**Effect of biaxial strain in the (001) plane on the basal-plane product of resistivity and mean free path of LaC2 (I4/mmm)**

Target: a basal-plane product of resistivity and mean free path of 15.230 ×10⁻¹⁶ Ω m² for LaC2 (I4/mmm), within 0.070 ×10⁻¹⁶ Ω m². Setting varied: biaxial strain in the (001) plane. Method: r2SCAN in the unnamed code. Structure relaxation was done with PBEsol prior to the calculations listed here. Values are available at -1, 0, +1 and +2 %. Other settings have no entries.

Run 1 is at 0 %. The result is 14.723 ×10⁻¹⁶ Ω m². This is too low. One run does not show which way to go, so a second run is made at −1 %. It gives 14.138 ×10⁻¹⁶ Ω m². The last two runs give a linear estimate of about +0.9 %. The next run is at +1 %, the nearest available setting. It gives 15.273 ×10⁻¹⁶ Ω m². This matches the target of 15.230 ×10⁻¹⁶ Ω m² within the tolerance. The search stops after three runs.